Locating the share of Se replaced by S at which Ge2SnPbSe4 (Pm) attains a prescribed band gap

This section follows a search for the share of Se replaced by S that gives Ge2SnPbSe4 (Pm) a band gap of 0.734 eV, within 0.020 eV, the band gap being calculated with LDA in PySCF. It should be said that the structures were not relaxed in these calculations but had been relaxed beforehand with rVV10. Only the settings 0, 25, 50, 87.5 and 100 % are open to calculation, which means that the value in question has to be located within this fixed set.

At 25 %, the starting point, the result is 0.655 eV. The result falls short of the target. With only one run it is not yet known which way the setting should change, so a second run follows at 50 %, and it yields 0.734 eV. The result falls within the tolerance of the target, and the search is complete after two runs.